A search of crystals that contain indium by band gap

Among 13 crystals that contain indium, I searched for one with a band gap of 1.007 eV, within 0.100 eV. The calculations used PBEsol+D3(BJ) in SIESTA 5.4.2, one candidate per run. I looked up the mean nearest-neighbour distance for each candidate in earlier calculations. The table below lists them.

```json
[
  {"candidate": "Al3InO6 (R3)", "mean nearest-neighbour distance (Å)": 1.8945},
  {"candidate": "In2Ge2O7 (C2/m)", "mean nearest-neighbour distance (Å)": 1.8398},
  {"candidate": "In2O3 (R-3c)", "mean nearest-neighbour distance (Å)": 2.1358},
  {"candidate": "AlGa2InS6 (R3)", "mean nearest-neighbour distance (Å)": 2.3982},
  {"candidate": "In2Si2O7 (C2/m)", "mean nearest-neighbour distance (Å)": 1.7280},
  {"candidate": "InN (zinc blende)", "mean nearest-neighbour distance (Å)": 2.1621},
  {"candidate": "GaIn5Sb3AsP2 (Pm)", "mean nearest-neighbour distance (Å)": 2.5895},
  {"candidate": "GaInS2 (R3m)", "mean nearest-neighbour distance (Å)": 2.4334},
  {"candidate": "Cs2InTlF6 (Fm-3m)", "mean nearest-neighbour distance (Å)": 2.3836},
  {"candidate": "GaInP2 (P3m1)", "mean nearest-neighbour distance (Å)": 2.4021},
  {"candidate": "InSb (zinc blende)", "mean nearest-neighbour distance (Å)": 2.8058},
  {"candidate": "AlInO3 (R3c)", "mean nearest-neighbour distance (Å)": 1.9326},
  {"candidate": "In2AsP (P-4m2)", "mean nearest-neighbour distance (Å)": 2.5683}
]
```

For crystals that contain indium, earlier results link the two properties in opposite directions. Those with a larger mean nearest-neighbour distance mostly have a smaller band gap. I picked candidates on that basis.

I started with InSb, which gives 0.000 eV. That is too low. So the next candidate has a smaller mean nearest-neighbour distance: In2AsP, at 2.5683 Å. It gives 0.229 eV. Joining the last two results with a straight line, the target falls at a mean nearest-neighbour distance of about 1.7614 Å. Of the remaining crystals, In2Si2O7 is closest, at 1.7280 Å. It gives 2.741 eV. From the last two runs, a linear estimate gives a mean nearest-neighbour distance of roughly 2.3080 Å. Cs2InTlF6 has 2.3836 Å, the nearest of those left. The result is 3.591 eV. The rule of thumb doesn't hold for Cs2InTlF6. Its result moved away from the target, so mean nearest-neighbour distance is not the whole story. With the value too high, GaInS2 follows, having a larger mean nearest-neighbour distance of 2.4334 Å. It gives 0.985 eV. So this is the crystal that meets 1.007 eV.